The strain normal to the plane of Ga2TeS (Ima2) is to be brought to -2.2 %, within 0.3 %, by choosing the biaxial strain in the (001) plane. The calculations use UPET with PET-OMat-S. Calculations can be done at -1.5, -0.75, +0.75 and +1.5 % and at no other setting.

The first value, obtained at -1.5 %, is 3.0 %.

It is known that a crystal that is stretched in a plane usually gets thinner across it. With the current value too high, the search continues at -0.75 %, which yields 1.3 %.

By a linear estimate from the last two runs, the target lies at about +0.79 %. The next run is at +0.75 %, the nearest available setting, and gives -2.3 %.

The result lies close enough to -2.2 %, so the search stops after three runs.